**Choice of the pressure for a given lattice parameter a of Sn2TeSe2S (P3m1)**

At which pressure does the lattice parameter a of Sn2TeSe2S (P3m1) reach 3.76 Å, within 0.01 Å? We answer this with LDA calculations in CP2K 2026.2. Runs are possible only at 0, 2, 4 and 6 GPa.

A first calculation at 0 GPa yields 3.80 Å. The last result is too high, and pressure usually shortens the lattice parameters. The next setting is 2 GPa. It yields 3.76 Å. This is within the tolerance, so the search ends.